The search is for one of 12 crystals that contain copper with a mean nearest-neighbour distance of 2.1061 Å, give or take 0.0200 Å. Each candidate is calculated in turn with PBEsol in Quantum ESPRESSO.

What we already know is the mean atomic mass of each crystal:

| candidate | structure | mean atomic mass (u) |
|---|---|---|
| NiCu2Sn | Pm | 76.1 |
| Ti3Ta2CuRu4 | P4mm | 97.3 |
| Cu3SeS2 | P-6m2 | 55.6 |
| CsNa2CuSe2 | P4mm | 66.7 |
| CoCu2Pt | Pmmm | 95.3 |
| Cu3Ge | P6_3/mmc | 65.8 |
| CsCuO | I4/mmm | 70.8 |
| Ti3Cu | Pm-3n | 51.8 |
| Sc2CuRu | P4/mmm | 63.6 |
| CuBO2 | P2_1/c | 26.6 |
| Ba2CuI2Cl4 | I4/mmm | 81.5 |
| Sr2CrCuO4 | P4/mmm | 44.3 |

The choice is guided by a pattern seen earlier in crystals that contain copper. Those whose mean atomic mass is higher mostly have a larger mean nearest-neighbour distance.

The search begins with NiCu2Sn, giving 2.5775 Å.

The value lies above the target. A crystal with a lower mean atomic mass should help, so Ti3Cu (51.8 u) is next, giving 2.5349 Å.

That is too high, so the next pick has a lower mean atomic mass: CuBO2, at 26.6 u. It gives 1.4898 Å.

A linear estimate from the last two results points to a mean atomic mass near 41.5 u. Of those still untested, Sr2CrCuO4 is closest at 44.3 u, and it comes out at 2.1094 Å.

That settles it: this crystal is the one we were after.